Out of 9 crystals of three elements, which one has a maximum zone-centre phonon frequency without LO shift of 350 cm⁻¹ (within 40 cm⁻¹)? To find out, we calculated the maximum zone-centre phonon frequency without LO shift for the candidates one after the other, using r2SCAN in the unnamed code.

Earlier calculations give us the mean nearest-neighbour distance of each candidate, listed in the following table.

```
candidate          mean nearest-neighbour distance (Å)
ScAuO2 (P6_3/mmc)                               2.0626
Ga3InSb4 (Amm2)                                 2.6790
BaTiO3 (R3m)                                    2.0530
MnSO4 (Cmcm)                                    1.5802
Na3CrBr6 (P-31c)                                2.6520
GaAl3N4 (Pm)                                    1.8935
MgZnO2 (Cmmm)                                   1.9453
AlHO2 (Pmn2_1)                                  1.3583
YNbO4 (P2/c)                                    1.9678
```

Earlier results for crystals of three elements show that those with a larger mean nearest-neighbour distance mostly have a lower maximum zone-centre phonon frequency without LO shift. We used this to guide which candidate to try.

We started with AlHO2, which gives 2729 cm⁻¹. The result is too high. Na3CrBr6, with a mean nearest-neighbour distance of 2.6520 Å, is a candidate with a larger mean nearest-neighbour distance, and it gives 277 cm⁻¹. The value is below the target, so we picked ScAuO2, which has a smaller mean nearest-neighbour distance (2.0626 Å). Its result is 695 cm⁻¹. That is where we had to stop. Our results and the search rule point to a mean nearest-neighbour distance somewhere between 2.0626 Å and 2.6520 Å, and none of the candidates left on the list sits in that range. Na3CrBr6 came closest, with 277 cm⁻¹.